The question is which of 11 crystals of the Cu3Au type has a density of 9.9 g/cm³, to within 0.5 g/cm³. Candidates are calculated one after the other with PBE in VASP. For each candidate the mean atomic mass is known in advance, as listed below.

```
candidate,mean atomic mass (u)
CsIr3,177.39
NiGe3,69.15
LiTa3,137.45
CoW3,152.61
WSn3,134.99
ZrIr3,166.97
Cd3I,116.03
W3I,169.60
Sc3Fe,47.68
Ga3O,56.29
SrIr3,166.07
```

In crystals of the Cu3Au type, the density has mostly increased with the mean atomic mass in earlier results. The search relies on this tendency when choosing candidates.

The first candidate is LiTa3. Its density comes out as 13.2 g/cm³. The target lies below this value. The next crystal should have a lower mean atomic mass, and Cd3I, at 116.03 u, is chosen. Its result is 6.4 g/cm³. A linear estimate based on the two most recent results suggests a mean atomic mass of about 127.05 u. The nearest remaining crystal is WSn3, whose mean atomic mass is 134.99 u. It gives 10.0 g/cm³. With this result the sought crystal is found. The search is complete.